**Finding the thickness of a film with (11-20) faces that gives MgZn2O3 (P3m1) a chosen minimum direct gap**

At which thickness of a film with (11-20) faces does the minimum direct gap of MgZn2O3 (P3m1) reach 1.838 eV, within 0.010 eV? Calculations with LDA in VASP answer this. Runs can be made at 4.8, 6.4, 8 and 9.6 Å only.

The search starts at 4.8 Å. This gives 1.923 eV. A result that is too high at an extreme setting leaves settings on one side only. The search therefore continued with 8 Å. This run gave 1.746 eV. Since the target lies between the values at 4.8 Å and 8 Å, the next setting is 6.4 Å. It yields 1.843 eV. This is close enough to the target. The search took three runs in all.